## Si3SnO8 (C2/m): the share of Si replaced by Hf required for a prescribed lattice parameter a

The aim was to find the share of Si replaced by Hf that brings the lattice parameter a of Si3SnO8 (C2/m) to 9.6736 Å, within a tolerance of 0.0500 Å, on the basis of PBE calculations carried out in VASP. Runs can be carried out only at 0, 33.3, 66.7 and 100 %, with no intermediate settings.

The search starts at 33.3 % with a result of 8.8322 Å.
With the value below the target and only one point available, we added a run at 66.7 %, which yields 9.2576 Å.
From a straight line through the last two points, the target should lie at roughly 99 %. The run at 100 %, the nearest setting available, yields 9.7081 Å.
The value is within the tolerance, which ends the search.